The mean nearest-neighbour distance of RuAs2 (Pnnm) is to be brought to 2.4235 Å, within 0.0030 Å, by a suitable choice of thickness of a film with (100) faces. The calculations use PET-OMat-S in UPET 0.3.1. Calculations can be run only at the settings 5.5, 8.2, 11 and 13.7 Å, so the answer has to be taken from among these values.

The first run, at 8.2 Å, gives 2.4082 Å.

This is too low. With only one run, the direction is not yet known, so a second run is made at 11 Å. It gives 2.4229 Å.

The result lies within the tolerance, and the search stops here.